## Finding the biaxial strain in the (0001) plane that gives Co9Rh2Ir (P-62m) a chosen density

The biaxial strain in the (0001) plane is varied until the density of Co9Rh2Ir (P-62m), calculated with PBE in VASP 6.6.1, lies within 0.020 g/cm³ of 10.389 g/cm³. Calculations are available only at 0, +0.75, +1.5 and +2.25 %.

Starting at +0.75 %, the value is 10.612 g/cm³.

So far the result is too high, and stretching a crystal usually lowers its density. The search therefore continues with +2.25 %, giving 10.400 g/cm³.

This is within the tolerance, so the search ends after two runs.